I tried to determine the share of Ga replaced by Al at which Ga2AsP (P2_1/m) reaches a volume per atom of 21.752 Å³, allowing a deviation of 0.040 Å³. All runs were done with PBEsol in the unnamed code. Runs were possible only at 0, 25, 62.5, 75 and 100 %, so I had to choose from these values.

The first calculation was at 75 %, and the result was 22.107 Å³. The first result was too high. To see which direction would bring it down, I also calculated at 100 % and got 22.312 Å³. A straight line through the last two runs reaches the target at about 32 %. The nearest setting I could use was 25 %, and it gave 21.725 Å³. Because this result is within the tolerance of the target, I did not need any further runs.

The table below lists all of my runs in the order I made them.

```
share replaced (%),volume per atom (Å³)
75,22.107
100,22.312
25,21.725
```